Calculations with PBEsol in the unnamed code are used to find at which biaxial strain in the (001) plane the density of ScRu (CsCl type) comes to 7.59 g/cm³, within 0.01 g/cm³. The available settings are -1, -0.5, 0, +0.5 and +1 %. No other settings can be run.

The first run, at 0 %, gives 7.64 g/cm³.

The value so far is too high. Since stretching a crystal usually lowers its density, the next setting is +1 %. It gives 7.54 g/cm³.

Drawing a straight line through the last two results gives about +0.50 %. At +0.5 %, the nearest setting, the result is 7.59 g/cm³.

The result meets the target of 7.59 g/cm³ within the tolerance. The search ends after three runs.